For Fe3Se2S (P4/nmm) we ask which biaxial strain in the (001) plane gives a volume per atom of 17.471 Å³ within 0.020 Å³. The answer comes from a series of rev-vdW-DF2 calculations carried out in VASP. Only -1.6, -0.8, 0, +0.8 and +1.6 % can be chosen as settings for a run.

Our first calculation is at 0 %. It gives 17.337 Å³. The value so far is too low. Since stretching a crystal usually gives it more volume, the next run uses +1.6 %, which gives 17.579 Å³. From the last two runs, a straight line suggests +0.89 %. We take the nearest available setting, +0.8 %, and obtain 17.461 Å³. This matches the target of 17.471 Å³ within the tolerance, so the search stops after three runs.